For ZnSe (zinc blende), find the pressure at which the shortest interatomic distance comes to 2.440 Å within 0.007 Å. Each run is a calculation with PBE in the unnamed code. Results can be obtained for -2, -1, 0, 0.3, 0.7, 1.5, 3, 5, 7.5 and 10 GPa, and for no other settings.

At 0.3 GPa, the first run gives 2.478 Å. The value so far is too high. Since pressure usually brings the atoms closer together, the next setting is 1.5 GPa, which gives 2.462 Å. From the last two runs, a linear estimate gives about 3.15 GPa. Of the settings available, 3 GPa is nearest: 2.443 Å. That result is close enough to the target of 2.440 Å, and the search stops after three runs.